Crystals that contain selenium: matching a target mean nearest-neighbour distance

Which of 14 crystals that contain selenium has a mean nearest-neighbour distance of 2.641 Å, within 0.004 Å? Each candidate is calculated in turn. The calculations use bond-order in LAMMPS 22 Jul 2025.

Known values of the mean atomic mass for the candidates are these.

| candidate | structure | mean atomic mass (u) |
|---|---|---|
| Cd2TeSe | F-43m | 108 |
| Cd2TeSe | Cm | 108 |
| CdSe | zinc blende | 96 |
| Cd4TeSe3 | P6_3mc | 102 |
| Cd5Te4Se | R3m | 115 |
| Cd4Te3Se | P-43m | 114 |
| Cd4Te3Se | R3m | 114 |
| Cd5Te4Se | I-4 | 115 |
| Cd4Te3Se | Cm | 114 |
| Cd3TeSe2 | P6_3mc | 104 |
| Cd4TeSe3 | P3m1 | 102 |
| Cd3Te2Se | Imm2 | 112 |
| Cd5Te3Se2 | I-4m2 | 110 |
| Cd3TeSe2 | Cmc2_1 | 104 |

Earlier results for crystals that contain selenium show a trend. Those with a higher mean atomic mass mostly have a larger mean nearest-neighbour distance. This guides the choice. The rule applies only to crystals that contain selenium. The opening candidate is Cd3TeSe2 (Cmc2_1), with a result of 2.649 Å. Too high. The next pick is Cd4TeSe3 (P6_3mc), whose mean atomic mass is lower, at 102 u. The result is 2.643 Å. The match is found. The search ends here, after two runs.